Adjusting the biaxial strain in the (0001) plane to set the density of AlCuTe2 (P3m1)

Using PBEsol in GPAW, we look for the biaxial strain in the (0001) plane that gives AlCuTe2 (P3m1) a density of 5.36 g/cm³, within 0.02 g/cm³. Calculations are available only at the following settings: -3, -2, -1 and 0 %.

The search starts at -1 %, where the calculation gives 5.39 g/cm³.

It helps here to recall that stretching a crystal usually lowers its density. The value obtained so far is too high, so the next run uses 0 %, on the side this indicates, and yields 5.31 g/cm³.

The search ends without a setting that meets the tolerance. The neighbouring settings -1 % and 0 % give results on either side of 5.36 g/cm³, and of these -1 % comes closest, with 5.39 g/cm³. Interpolating linearly between them places the target at about -0.6 %.